## Tuning the mean nearest-neighbour distance of Si3Ge (P3m1) by biaxial strain in the (0001) plane

We search for the biaxial strain in the (0001) plane that brings the mean nearest-neighbour distance of Si3Ge (P3m1) to 2.387 Å ± 0.002 Å, using AM05 in VASP. No settings other than -1.6, -0.8, 0, +0.8 and +1.6 % can be run.

Starting from 0 % gives 2.370 Å. The current value is too low. It is known that stretching a crystal usually moves its atoms apart. Accordingly, +0.8 % comes next and yields 2.378 Å. A straight line through the two latest results crosses the target at roughly +1.70 %. With +1.6 % as the nearest available setting, the run gives 2.386 Å. This is within the tolerance, so the search ends after three runs.